The question is at which biaxial strain in the (110) plane the band gap of NbCoPb (half-Heusler) reaches 1.0 eV, within 0.1 eV. Calculations with GLLB-SC in GPAW 26.7.0 are used to answer it. The atomic positions and cell shapes had been optimised with PBEsol in advance. Calculations are available only at 0, +1.5, +3 and +4.5 %.

The first setting tried is 0 %. It gives 1.5 eV. The first run used an extreme setting, and its value was too high. Only settings on one side therefore remain. The next run uses +1.5 %. It gives 1.3 eV. Since the last step fell short, the setting is pushed further to +4.5 %. The result is 0.6 eV. Drawing a straight line through the two latest points places the target near +2.8 %. The run is made at +3 %, the nearest available setting, and gives 1.0 eV. This meets the target of 1.0 eV within the tolerance. Four runs were needed in total.